## Search for the biaxial strain in the (110) plane that gives KNaTa2O6 (P4/mmm) a target minimum direct gap

The question is at which biaxial strain in the (110) plane the minimum direct gap of KNaTa2O6 (P4/mmm) reaches 2.159 eV, within 0.009 eV. Calculations with PBEsol in GPAW 26.7.0 answer it. The crystal structures had been relaxed with PBE before these calculations. Runs are possible only at the following settings: -2.4, -1.2, 0, +1.2 and +2.4 %.

Run 1: 0 %. Result: 2.251 eV. This value is too high. One run does not show which way to go. A second run is therefore made at -1.2 %. It gives 2.293 eV. Drawing a straight line through the last two runs puts the target at about +2.6 %. The run is made at +2.4 %, as close as possible. It gives 2.160 eV. This value is within the tolerance around the target of 2.159 eV. The search is complete after three runs.